Among 8 crystals that contain indium, one with a band gap of 2.27 eV within 0.06 eV is searched for. Each candidate is calculated in turn with HSE12s using VASP 6.6.1. Prior to these calculations, the structures had been relaxed with PBEsol.

The candidates are listed with their known mean atomic mass.

| candidate | structure | mean atomic mass (u) |
|---|---|---|
| In2BiSb | P2_1/m | 140.09 |
| Al2GaInP4 | R3m | 45.30 |
| Al2GaInN4 | R3m | 36.82 |
| InCd2CuSe4 | I-42m | 89.88 |
| InCd2AgSe4 | I-42m | 95.42 |
| InCd2AuSe4 | I-42m | 106.56 |
| NaInCd2Se4 | I-42m | 84.81 |
| LiInCd2Se4 | I-42m | 82.81 |

Earlier results for crystals that contain indium show that those with a higher mean atomic mass mostly have a smaller band gap. This is used to guide the choice of candidates.

NaInCd2Se4 is calculated first, giving 2.02 eV. The result is too low. LiInCd2Se4, whose mean atomic mass is lower at 82.81 u, follows and gives 2.23 eV. This matches 2.27 eV within the tolerance, so the search is concluded with this crystal.